This search aims to find which of 14 crystals that contain yttrium reaches a mean nearest-neighbour distance of 2.767 Å, to within 0.040 Å. The calculations use r2SCAN in VASP, one crystal after another.

The following table gives the known mean atomic mass for every candidate.

```json
[
  {"candidate": "Y2Al3N5", "structure": "I4/mmm", "mean atomic mass (u)": 33},
  {"candidate": "YSc2In2N5", "structure": "I4/mmm", "mean atomic mass (u)": 48},
  {"candidate": "Y3AlInN5", "structure": "Cm", "mean atomic mass (u)": 48},
  {"candidate": "YSc2InN4", "structure": "Pmmm", "mean atomic mass (u)": 44},
  {"candidate": "YOs2", "structure": "P6_3/mmc", "mean atomic mass (u)": 156},
  {"candidate": "YHg", "structure": "rock salt", "mean atomic mass (u)": 145},
  {"candidate": "Y2AlCu3O6", "structure": "C2/m", "mean atomic mass (u)": 41},
  {"candidate": "YZn", "structure": "CsCl type", "mean atomic mass (u)": 77},
  {"candidate": "Y2Sc2AlInSb6", "structure": "P2/m", "mean atomic mass (u)": 95},
  {"candidate": "BaY2FeO6", "structure": "R-3", "mean atomic mass (u)": 47},
  {"candidate": "YRe2GeC", "structure": "Cmcm", "mean atomic mass (u)": 109},
  {"candidate": "YSc2N3", "structure": "Immm", "mean atomic mass (u)": 37},
  {"candidate": "YNbN2", "structure": "P6_3/mmc", "mean atomic mass (u)": 52},
  {"candidate": "LuY3Al2O9", "structure": "P31m", "mean atomic mass (u)": 43}
]
```

Among crystals that contain yttrium, the mean atomic mass and the mean nearest-neighbour distance tend to rise together in earlier results, so a higher mean atomic mass points to a larger mean nearest-neighbour distance. This helps decide where to look.

The first candidate is LuY3Al2O9, and its mean nearest-neighbour distance comes out at 2.013 Å. Since the value is below the target, the search moves to a crystal with a higher mean atomic mass, namely YRe2GeC (109 u), which gives 2.213 Å. Being too low, the result points towards a higher mean atomic mass, so YOs2 is tried next. Its mean atomic mass is 156 u, and it yields 2.768 Å. This is within the tolerance of the target value, so this crystal is the answer.